**Finding the biaxial strain in the (11-20) plane that gives KLaBrN (R3m) the wanted mean nearest-neighbour distance**

We look for the biaxial strain in the (11-20) plane at which KLaBrN (R3m) has a mean nearest-neighbour distance of 2.7702 Å, within 0.0010 Å, and run PBEsol calculations in VASP to find it. Only -0.8, 0, +0.8 and +1.6 % are available as settings for the runs.

At 0 %, the first calculation yields 2.7678 Å. With the value too low, we turn to +0.8 %, because stretching a crystal usually moves its atoms apart. This run gives 2.7708 Å. This meets the target of 2.7702 Å within the tolerance, which ends the search after two runs. Exactly 2.7702 Å would come at about +0.640 %, by interpolation between the runs.